**Dependence of the band gap of MgZrO3 (Cm) on biaxial strain in the (001) plane**

Calculations with PBE in VASP 6.6.1 are used to find the biaxial strain in the (001) plane at which MgZrO3 (Cm) has a band gap of 3.034 eV, within 0.010 eV. Runs are possible only at the following settings: -3.6, -2.4, -1.2 and 0 %.

The initial calculation is performed at -2.4 % and yields 2.901 eV. The value falls short of the target. Since the direction is not known from a single run, a second run is made at -3.6 %, giving 2.796 eV. From a straight line through the two most recent results, the target is expected near -0.9 %. At -1.2 %, the closest available setting, 2.983 eV is obtained. A linear estimate from the last two runs places the target at about -0.5 %. The run is made at 0 %, the nearest available setting, and gives 3.032 eV. This is within the tolerance, and the search ends after four runs.

All runs are reported below in the sequence in which they were performed.

| strain (%) | band gap (eV) |
|---|---|
| -2.4 | 2.901 |
| -3.6 | 2.796 |
| -1.2 | 2.983 |
| 0 | 3.032 |